Search over biaxial strain in the (0001) plane for a wanted density of Zr2PtS6 (P-31m)

For Zr2PtS6 (P-31m), the biaxial strain in the (0001) plane was sought at which the density equals 4.84 g/cm³, within 0.01 g/cm³. The answer was obtained from PET-MAD-S 1.6+D3(BJ) calculations in UPET. Calculations are restricted to the settings -1, 0, +1 and +2 %, and no others can be run.

A first run was made at 0 % and gave 4.81 g/cm³. So far the value is too low. The next setting, -1 %, was picked on the side indicated by the fact that stretching a crystal usually lowers its density, and it gave 4.85 g/cm³. The target of 4.84 g/cm³ is met within the tolerance, so no further runs were needed. Exactly 4.84 g/cm³ would be obtained at about -0.75 %, as estimated by interpolation between the runs.